**Search for a specified mean nearest-neighbour distance among crystals of space group R3m**

Among 12 crystals of space group R3m, a crystal with a mean nearest-neighbour distance of 2.225 Å within 0.030 Å is sought. The mean nearest-neighbour distance is obtained for one candidate after another from LDA calculations in CP2K 2026.2.

For all candidates, the mean atomic mass is available in advance, as given in the following table.

```
candidate	mean atomic mass (u)
Sc2O3	28
Tl2GePbTe2	157
ScZnInO4	41
GeSn5C4	71
Ge2Sn2Pb3C3	104
AlIn3Sb3P	96
Al8SbP7	35
Sb3AsTe4Se2	111
Al8AsP7	32
Al2Ga3As5	64
Al7Sb3As4	61
ZnTe2C	83
```

Within crystals of space group R3m, earlier results show a larger mean nearest-neighbour distance for most of those with a higher mean atomic mass. This serves as a guide in choosing among the candidates.

The initial candidate is Ge2Sn2Pb3C3, which gives 2.328 Å. To lower the result, the next crystal has a lower mean atomic mass: ZnTe2C, at 83 u. Its calculation gives 2.208 Å. This crystal matches the target of 2.225 Å within the tolerance. The search ends after two runs.